This section looks for the biaxial strain in the (0001) plane at which the mean nearest-neighbour distance of Cd2TeSe (P3m1) comes to 2.7536 Å (to within 0.0010 Å). The calculations use PBE in VASP. A run may be requested at 0, +0.75, +1.5 and +2.25 %, but not at any other setting.

At 0 %, the starting point, the result is 2.7336 Å. So far the result is too low. Given that stretching a crystal usually moves its atoms apart, the setting on the side indicated is +1.5 %, and it yields 2.7467 Å. Drawing a straight line through the last two results, we expect the target at about +2.29 %. The nearest setting we can use is +2.25 %. It gives 2.7533 Å. This is within the tolerance of the target, and the search is complete.